**Volume per atom of NaY2CuS4 (Cmcm) as a function of strain along [001] under uniaxial stress**

Runs with MACE-MPA-0+D3(BJ) in MACE are used to find the strain along [001] under uniaxial stress at which NaY2CuS4 (Cmcm) reaches a volume per atom of 21.019 Å³. A deviation of up to 0.010 Å³ is accepted. Calculations can be done for -0.75, 0, +0.75 and +1.5 % and for no other setting.

At 0 %, the first run yields 20.878 Å³.

The value so far is too low. We know that stretching a crystal usually gives it more volume. This points to +1.5 % as the next setting. It gives 21.022 Å³. This result meets the target. The search stops after two runs.